Goal for Sc3In2N5 (C2/m): find the thickness of a film with (100) faces that gives a surface energy of 1.656 J/m², to within 0.010 J/m². Runs are done in SevenNet 0.13.0 at the SevenNet-l3i5 level. Runs can be done only at 4.6, 9.2, 13.8 and 18.4 Å.

Starting at 18.4 Å, the calculation gives 1.537 J/m². First run used the outermost setting, and the value was too low. That leaves settings on one side only. Next: 13.8 Å, which gives 1.579 J/m². Moving further in the same direction, to 4.6 Å, gives 1.826 J/m². With the target bracketed by 4.6 Å and 13.8 Å, 9.2 Å is tried and gives 1.661 J/m². That is within the tolerance of the target, so the search stops here.